The question was which of 10 crystals that contain nitrogen had a density of states at the Fermi level of 0.20 states/eV per atom, within 0.01 states/eV per atom. We calculated the density of states at the Fermi level one candidate at a time, with r2SCAN in VASP 6.6.1. We did not relax the structures in these runs. That had been done beforehand with PBEsol. The mean atomic mass of every candidate was already known and was listed as follows.

| candidate | mean atomic mass (u) |
|---|---|
| NiSiN2 (P3m1) | 28.70 |
| NbMo3N4 (P-6m2) | 54.60 |
| TiMo3N4 (P-6m2) | 48.97 |
| HfTiN (Pmn2_1) | 80.12 |
| Mn4N (Pm-3m) | 46.75 |
| TaNbN2 (P3m1) | 75.47 |
| WN (P6_3/mmc) | 98.92 |
| TaMoCN (Cm) | 75.73 |
| ZrHfN (Pmn2_1) | 94.57 |
| Au2HgN (P4/mmm) | 152.13 |

For crystals that contain nitrogen, earlier results suggested that when the mean atomic mass was higher, the density of states at the Fermi level was mostly lower. That steered the choice.

First up was ZrHfN. Its density of states at the Fermi level was 0.43 states/eV per atom. It was too high, so we went for a crystal with a higher mean atomic mass. That was Au2HgN, at 152.13 u, and it came out at 0.20 states/eV per atom. That matched the target of 0.20 states/eV per atom, and the search ended after two runs.